At which pressure does the mean nearest-neighbour distance of TaNb2VN4 (Pmm2) reach 2.159 Å, within 0.001 Å? Calculations with r2SCAN in VASP 6.6.1 answer this. Runs can only be done at 0, 3, 6 and 9 GPa. Nothing in between is available.

We start at 3 GPa and obtain 2.165 Å. So far the result is too high. It is known that pressure usually brings the atoms closer together. This points to 9 GPa as the next setting, and it gives 2.152 Å. From a linear estimate through the last two points, the target lies near 5.8 GPa. The closest available setting, 6 GPa, yields 2.159 Å. This meets the tolerance, which ends the search after three runs.

The table lists all runs described above, in the order in which they were made.

```
pressure (GPa)  mean nearest-neighbour distance (Å)
3                                             2.165
9                                             2.152
6                                             2.159
```